Finding the biaxial strain in the (001) plane that gives SrTiGeO5 (P2_1/c) a chosen volume per atom

The aim is a volume per atom of 12.899 Å³ for SrTiGeO5 (P2_1/c), within 0.040 Å³, and the setting to vary is the biaxial strain in the (001) plane. Each run is a PBEsol calculation in the unnamed code. My calculations are limited to the following settings: -2.4, -1.2, 0, +1.2 and +2.4 %.

I begin at -1.2 %, which gives 12.509 Å³. I have a value that is too low. Because stretching a crystal usually gives it more volume, the next setting to try is 0 %, and it yields 12.705 Å³. A straight line through the last two runs reaches the target at about +1.2 %. The nearest setting available is +1.2 %, which gives 12.904 Å³. That is within the tolerance, so I stop here.

The next table gathers the runs described so far, listed in the order I ran them.

| strain (%) | volume per atom (Å³) |
|---|---|
| -1.2 | 12.509 |
| 0 | 12.705 |
| 1.2 | 12.904 |